A search over crystals that contain potassium for a given minimum direct gap

Which of these 9 crystals that contain potassium has a minimum direct gap of 9.6 eV, within 0.3 eV? To find out, I calculate the minimum direct gap for one candidate at a time with HSE06@PBE in GPAW. I should mention that the geometries were relaxed with PBEsol before these calculations were done.

Here are the candidates with their mean atomic masses, which are known in advance:

| candidate | mean atomic mass (u) |
|---|---|
| K2NaAlF6 (Fm-3m) | 24 |
| KAgF4 (I4/mcm) | 37 |
| CsKInAgCl6 (P4_2/mmc) | 61 |
| KLiSnN2 (P-4m2) | 39 |
| RbKNb2O6 (Amm2) | 41 |
| KTlPb2I6 (P4/mmm) | 142 |
| KAlO2 (Fd-3m) | 25 |
| K2GeF6 (P-3m1) | 29 |
| KLiBi2O6 (R32) | 56 |

Among crystals that contain potassium, a higher mean atomic mass has mostly gone with a smaller minimum direct gap in earlier results. That helped decide which candidate to try.

The first calculation, for KTlPb2I6, gave 1.8 eV.

The result lies below the target. The next candidate was RbKNb2O6, with a lower mean atomic mass of 41 u, and it gave 3.8 eV.

That is too low, so the next candidate has a lower mean atomic mass: K2NaAlF6, with 24 u. It gave 9.4 eV.

Since that is close enough to 9.6 eV, this crystal is the one the search was meant to find, and the search ends after three runs.